**Searching crystals of four elements for a chosen Debye temperature**

Among 10 crystals of four elements, one was sought with a Debye temperature of 389 K, within 20 K. The MACE-MPA-0 calculations, run in MACE 0.3.16, took one candidate at a time.

Earlier calculations had already given the mean nearest-neighbour distance of each candidate, as listed below.

```
candidate     structure  mean nearest-neighbour distance (Å)
MgZr2As3Cl       P4/mmm                                 2.67
ZrFe6Si5Ge        P-6m2                                 2.42
ZnCd5Se4S2           R3                                 2.54
CdSnH2O4             Pm                                 1.44
ScTaSi2O8           I-4                                 1.74
Al3In2Sb2As3        R3m                                 2.57
Sc2TaNbO8          Immm                                 2.02
YAl6GaN8           C2/m                                 2.01
ZrHfSnO6           P3m1                                 2.21
ScRuBi2O6            R3                                 2.13
```

Among crystals of four elements, a larger mean nearest-neighbour distance had mostly gone together with a lower Debye temperature in earlier results. The search made use of this.

The first candidate was ScRuBi2O6, with a Debye temperature of 313 K. With the result too low, the next pick was YAl6GaN8, whose mean nearest-neighbour distance was smaller at 2.01 Å. It gave 835 K. According to a linear estimate, the target corresponded to a mean nearest-neighbour distance of about 2.11 Å. The best match left was Sc2TaNbO8, at 2.02 Å, giving 568 K. Here the trail went cold. The wanted crystal, going by the results and the rule that had shaped the search, needed a mean nearest-neighbour distance between 2.02 Å and 2.13 Å. Every candidate still waiting to be tried fell outside those bounds. Of all the crystals computed, ScRuBi2O6's value of 313 K had been the closest.